## A search among films that contain selenium for a specified electron affinity

Among 10 films that contain selenium, a crystal with an electron affinity of 3.740 eV, within 0.080 eV, is sought. The candidates are calculated individually with PBE in Quantum ESPRESSO. Earlier calculations provide the band gap for every candidate, as given in the following table.

```json
[
  {"candidate": "Mg2Cd3Te4Se(010)", "crystal structure": "Cm", "film": "6.9 Å", "band gap (eV)": 1.8},
  {"candidate": "ZnHgSeS(11-20)", "crystal structure": "R3m", "film": "6.2 Å", "band gap (eV)": 1.2},
  {"candidate": "Ca2TeSe(11-20)", "crystal structure": "R-3m", "film": "4.4 Å", "band gap (eV)": 2.4},
  {"candidate": "BiSb3Te4Se2(010)", "crystal structure": "Cm", "film": "6.3 Å", "band gap (eV)": 0.2},
  {"candidate": "Zn5Te2SeS2(010)", "crystal structure": "Imm2", "film": "4.1 Å", "band gap (eV)": 1.7},
  {"candidate": "SrMgTeSe(11-20)", "crystal structure": "R3m", "film": "6.5 Å", "band gap (eV)": 1.8},
  {"candidate": "Cd5SeS4(11-20)", "crystal structure": "R3m", "film": "6.3 Å", "band gap (eV)": 1.7},
  {"candidate": "Hg5Te2Se2S(11-20)", "crystal structure": "R3m", "film": "9.0 Å", "band gap (eV)": 0.7},
  {"candidate": "InCuSe2(110)", "crystal structure": "I-42d", "film": "8.3 Å", "band gap (eV)": 0.6},
  {"candidate": "Mg3Cd3Te2SeS3(10-10)", "crystal structure": "P31m", "film": "19.5 Å", "band gap (eV)": 1.5}
]
```

For films that contain selenium, previous results indicate that the electron affinity is mostly smaller where the band gap is larger. The choice of candidates is guided accordingly. Calculation begins with BiSb3Te4Se2(010), which gives 4.280 eV. The value lies above the target. Moving to a larger band gap, the next choice is Hg5Te2Se2S(11-20) (band gap: 0.7 eV), with the result 4.575 eV. The value for Hg5Te2Se2S(11-20) runs counter to the rule of thumb, moving away from the target. Band gap is therefore not the sole guide, and further candidates are considered. Since the value exceeds the target, the next candidate has a larger band gap. This is Mg3Cd3Te2SeS3(10-10) (1.5 eV), which yields 4.359 eV. The result is too high, so a crystal with a larger band gap is taken next: Mg2Cd3Te4Se(010), with a band gap of 1.8 eV. It gives 3.693 eV. Since the value is sufficiently close to the target of 3.740 eV, this is the crystal that was being looked for. The search required four runs.